# Adjusting biaxial strain in the (0001) plane to reach a chosen volume per atom in Al4SbAs3 (R3m)

Target: a volume per atom of 24.522 Å³ for Al4SbAs3 (R3m), within 0.070 Å³. To get there, the biaxial strain in the (0001) plane is changed and each run is calculated in UPET 0.3.1 with PET-OMAD-S. Calculations are limited to -2, -1, 0, +1 and +2 %.

Starting at −2 %, the calculation gives 23.657 Å³.

Current value too low. As stretching a crystal usually gives it more volume, −1 % is the setting to try now. It gives 24.003 Å³.

The last step went the right way but not far enough. Further on, at 0 %, the value is 24.357 Å³.

The step helped but fell short. Next is +1 %, with 24.714 Å³.

Neighbouring settings 0 % and +1 % bracket 24.522 Å³, and neither result is within the tolerance. So no setting is found. 0 % comes closest with 24.357 Å³. Interpolating linearly gives about +0.5 % for the target.